Finding the share of Si replaced by Ge that gives Si (diamond) a chosen Poisson's ratio

In this part I wanted to find out at which share of Si replaced by Ge the Poisson's ratio of Si (diamond) reaches 0.217, within 0.001. To answer this I ran calculations with PBE in GPAW 26.7.0. Only 0, 12.5, 50 and 75 % could be used as settings in my runs.

At 12.5 %, where I began, the value came out as 0.214.

With the value too low and only one point so far, I needed a second run to see the trend. At 75 % I got 0.201.

I had moved in the wrong direction, so my next run was at 0 %, on the other side. The result was 0.216.

Since this lies within the tolerance, I took it as the final result and stopped.